# Solution: choosing the thickness of a film with (100) faces that gives Ni2SiGe (Pmn2_1) its wanted mean nearest-neighbour distance

Question: which thickness of a film with (100) faces gives Ni2SiGe (Pmn2_1) a mean nearest-neighbour distance of 2.3071 Å, within 0.0006 Å? It is answered by runs with MACE-MPA-0 in MACE. The setting must be one of 5, 6.7, 8.4 and 10.1 Å, as no other runs are possible.

Run one is made at 5 Å and gives 2.2952 Å. Result of the first run: too low, at an extreme setting. That leaves the settings on one side only. Next: 6.7 Å, which gives 2.3011 Å.

The value moved toward the target without reaching it. Going further, to 8.4 Å, gives 2.3051 Å. Further in the same direction, at 10.1 Å, the result is 2.3075 Å. Here the result meets the target of 2.3071 Å within the tolerance, and the search is finished.